# Finding the biaxial strain in the (11-20) plane that gives VBC (P-6m2) a chosen Fermi velocity

r2SCAN calculations in VASP 6.6.1 are used to find the biaxial strain in the (11-20) plane at which the Fermi velocity of VBC (P-6m2) equals 4.038 ×10⁵ m/s to within 0.030 ×10⁵ m/s. Before these calculations, all structures were relaxed with a different method, LDA. Runs are available at -1.2, 0, +1.2 and +2.4 % and at no other settings.

We begin at 0 % and obtain 4.595 ×10⁵ m/s. That is above the target. To learn which way to go we need a second point, and at −1.2 % the result is 4.699 ×10⁵ m/s. Because the last step moved the result away from the target, we go the other way, to +1.2 %. The result is 4.268 ×10⁵ m/s. Drawing a straight line through the last two points puts the target near +2.5 %. We run the closest available setting, +2.4 %, and obtain 4.054 ×10⁵ m/s. That is within the tolerance, and the search stops here, after four runs in total.